## Picking a crystal by its band gap from among crystals that contain magnesium

Using r2SCAN in VASP 6.6.1, I searched 10 crystals that contain magnesium for a band gap of 2.519 eV, within 0.100 eV, one calculation at a time. The structures themselves come from an earlier relaxation with PBEsol.

Each candidate's mean atomic mass was available before the search:

| candidate | structure | mean atomic mass (u) |
|---|---|---|
| MgAu | CsCl type | 110.6 |
| MgZnHg3Te5 | Cm | 132.9 |
| MgZrHfPbO6 | I-4 | 59.7 |
| Mg3Zn3Hg4Te6S4 | Pm | 98.3 |
| MgScPtSi | P6_3mc | 73.1 |
| MgGaSe2I | P2/m | 75.8 |
| MgCdS2 | R3m | 50.2 |
| MgAlGa3CdSe8 | R3m | 71.8 |
| Mg3CuS4 | P-6m2 | 33.1 |
| MgGeO3 | R32 | 29.0 |

For crystals that contain magnesium, earlier results show a clear tendency: a higher mean atomic mass mostly comes with a smaller band gap. I let this guide the choice. The first candidate is MgAu, and its band gap comes out as 0.000 eV. The result is below the target, so I picked MgCdS2, whose mean atomic mass is lower at 50.2 u. It gives 2.490 eV. This is the crystal I was looking for, and the search ends after two runs.